Finding a crystal with the right elastic constant C44 among crystals that contain tin

We want to find, among 14 crystals that contain tin, a crystal with an elastic constant C44 of 74 GPa, allowing 3 GPa either way. The elastic constant C44 is calculated for one candidate after another with HSE06 in the unnamed code. Here is the formation energy for each candidate, as found in earlier calculations.

```
candidate     structure  formation energy (eV/atom)
NiAu2Sn          P4/mmm                      0.0012
RuSn2            I4/mcm                     -0.1994
InNiSn           I4/mmm                     -0.1792
AuSn          NiAs type                     -0.1351
Y3Mg2Sn           P-3m1                     -0.4147
InAuSn     half-Heusler                     -0.1753
ZnSnO3              R3c                     -1.5849
InNiAuSn           P3m1                     -0.2244
InCuSn     half-Heusler                     -0.0235
CdSnO3              R3c                     -1.4347
NiPd2Sn          P4/mmm                     -0.4735
MgSn3C4N8          R-3m                      0.1051
Zn2SiSnO6            R3                     -1.8503
Zn2Sn      antifluorite                      0.1272
```

For crystals that contain tin, earlier results suggest that a higher formation energy usually goes with a lower elastic constant C44. This helps us decide which candidate to try. We start with NiAu2Sn. The calculation gives 15 GPa. Since the value falls short, we look for a lower formation energy. CdSnO3 has -1.4347 eV/atom, and its result is 81 GPa. To bring the value down toward the target, we try NiPd2Sn, with a higher formation energy of -0.4735 eV/atom. The result is 74 GPa. This crystal matches the target closely enough, and the search is complete.